Using PBEsol in VASP 6.6.1, we compute the formation energy of 10 crystals that contain aluminium one by one until a candidate reaches -1.5076 eV/atom within 0.1000 eV/atom.

The table below gives the volume per atom of every candidate from earlier calculations.

| candidate | volume per atom (Å³) |
|---|---|
| Al2BAs2P (P3m1) | 19.011 |
| MgTiAl2O6 (R-3) | 9.923 |
| TaNbAl2O8 (Imm2) | 10.312 |
| HfAl2CN2 (I4/mmm) | 10.046 |
| ZrAl2Ru (F-43m) | 15.680 |
| Al5CoRh4 (P4/m) | 12.777 |
| Al3Ga2As4N (I-4m2) | 19.509 |
| LiAl2Ag2 (P4/nmm) | 18.493 |
| Al10WMo (P312) | 15.162 |
| AlGa7As6P2 (Cm) | 22.038 |

Earlier results for crystals that contain aluminium show that those with a larger volume per atom mostly have a higher formation energy, and this guides the choice of candidates.

MgTiAl2O6 comes first, with a calculated formation energy of -3.0088 eV/atom. A larger volume per atom should raise the result, so we calculate Al10WMo, with 15.162 Å³, and find -0.2008 eV/atom. A straight line through the last two results puts the target at a volume per atom of about 12.724 Å³. Of the remaining candidates, Al5CoRh4 comes closest (12.777 Å³) and gives -0.9913 eV/atom. A linear estimate from the last two results places the target near a volume per atom of 11.219 Å³. The nearest remaining candidate, TaNbAl2O8 with 10.312 Å³, yields -2.9439 eV/atom. The search does not yield a crystal. By the guiding rule and the computed results, a suitable crystal has a volume per atom above 10.312 Å³ and below 12.777 Å³. None of the candidates left untried meets this condition. The nearest value among the results belongs to Al5CoRh4 and amounts to -0.9913 eV/atom.